## Finding the biaxial strain in the (0001) plane that gives IrSn (NiAs type) a target basal-plane product of resistivity and mean free path

For IrSn (NiAs type), the biaxial strain in the (0001) plane giving a basal-plane product of resistivity and mean free path of 9.87 ×10⁻¹⁶ Ω m² within 0.01 ×10⁻¹⁶ Ω m² is sought through PBEsol calculations in VASP. The accessible settings are limited to -1.6, -0.8, 0, +0.8 and +1.6 %.

A first calculation at 0 % returns 9.85 ×10⁻¹⁶ Ω m². The value falls short of the target. Since a single run gives no direction, we try +0.8 % next, obtaining 9.88 ×10⁻¹⁶ Ω m². Since this matches the target of 9.87 ×10⁻¹⁶ Ω m² within the tolerance, no further runs are needed. Exactly 9.87 ×10⁻¹⁶ Ω m² corresponds, by interpolation, to roughly +0.533 %.